Finding the share of Al replaced by Ga that gives ThAlRh (P-62m) a target volume per atom

The volume per atom of ThAlRh (P-62m) should come to 20.44 Å³, within 0.01 Å³. Runs with r2SCAN in the unnamed code search for the share of Al replaced by Ga that gives it. Calculations can be done at 0, 33.3, 66.7 and 100 % and at no other settings.

First run at 66.7 %: 20.37 Å³. The result is too low. To find the direction, a second run is made at 0 %, which gives 20.53 Å³.

Drawing a straight line through the last two results puts the target near 38 %. The closest available setting is 33.3 %, which gives 20.44 Å³. This meets the target of 20.44 Å³ within tolerance, and no further runs are needed.